Finding the strain along [001] under uniaxial stress that gives Si3Ge3Sn2 (Cm) the right volume per atom

To settle which strain along [001] under uniaxial stress yields a volume per atom of 24.59 Å³ for Si3Ge3Sn2 (Cm), within 0.02 Å³, a series of r2SCAN calculations was run in VASP. Runs are available at -0.8, 0, +0.8 and +1.6 % and at no other settings.

A first calculation at -0.8 % yields 24.38 Å³. So far the result is too low. Physics offers a guide here: stretching a crystal usually gives it more volume. Following that hint, the next run uses 0 % and yields 24.50 Å³. On a linear estimate, the target lies at about +0.60 %. The nearest setting that can be used is +0.8 %, and it gives 24.59 Å³. This result is close enough to the target of 24.59 Å³, and the search stops.